The goal is to find the share of Hg replaced by Mg at which the lattice parameter a of ZnHgS2 (R3m) comes to 3.93 Å, give or take 0.01 Å. The tool for this is PBEsol, run in VASP. The calculations could be run only at 0, 25, 50, 75 and 100 %.

The search begins at 50 %, which gives 3.91 Å.

So far the value is too low. To learn which way to move, we also run at 25 %. That gives 3.93 Å. That counts as a match for 3.93 Å. The search stops after two runs.